Using PBE in FLEUR MaX-R8.1, we seek the biaxial strain in the (0001) plane for which the minimum direct gap of CsMgCl3 (P6_3/mmc) comes to 5.237 eV, allowing a tolerance of 0.009 eV. Because the runs could be performed only at -3.6, -2.4, -1.2 and 0 %, the search for the wanted value is restricted to these settings.

Starting at 0 %, the calculation returns 5.115 eV. With the first run at a limit of the range and its value too low, the search could move in one direction only. It turned next to −1.2 %, and the result was 5.179 eV. The straight line through the two latest points crosses the target at about −2.3 %, and the nearest available setting, −2.4 %, yields 5.240 eV. This meets the target of 5.237 eV within the tolerance, and the search stops.